**The strain along [001] under uniaxial stress that gives Pt (fcc) a chosen mean nearest-neighbour distance**

We seek the strain along [001] under uniaxial stress for which the mean nearest-neighbour distance of Pt (fcc) equals 2.7635 Å within 0.0010 Å. The calculations are done with r2SCAN using VASP. Calculations could be carried out at -3.6, -2.4, -1.2 and 0 % and at no other settings.

The first run, at 0 %, gives 2.7887 Å.
The value obtained so far is too high. Since stretching a crystal usually moves its atoms apart, the search moves to -2.4 %. This run gives 2.7708 Å.
A straight line through the last two runs reaches the target at about -3.4 %. The nearest available setting is -3.6 %. It gives 2.7628 Å.
With 2.7628 Å at -3.6 %, the target is met. Three runs were needed in all.